Search among 12 crystals of space group P2/m that contain nitrogen for a band gap of 1.34 eV, tolerance 0.07 eV. Each candidate run separately with WC in SIESTA 5.4.2. Before these runs, all structures were relaxed with PBEsol.

Mean atomic mass is already known for every candidate. Listed below.

| candidate | mean atomic mass (u) |
|---|---|
| ZrTiCr2N4 | 37 |
| YScGaInN4 | 47 |
| YInB2N4 | 35 |
| HfTiCr2N4 | 48 |
| YAl2InN4 | 39 |
| TiCr2MoN4 | 38 |
| Sc2AlInN4 | 36 |
| ScAl2InN4 | 34 |
| Nb2AsNO | 58 |
| Sc2GaInN4 | 41 |
| YSc2InN4 | 44 |
| Sc5InN6 | 35 |

Among crystals of space group P2/m that contain nitrogen, earlier results link a higher mean atomic mass to a smaller band gap in most cases. The choice follows this. Began with ZrTiCr2N4, which gives 0.00 eV. Under target, so lower mean atomic mass next. Candidate ScAl2InN4, mean atomic mass 34 u. Result: 1.82 eV. Over target, so higher mean atomic mass next. Candidate Sc2AlInN4, mean atomic mass 36 u. Result: 1.36 eV. This is the crystal we were looking for. The search ends.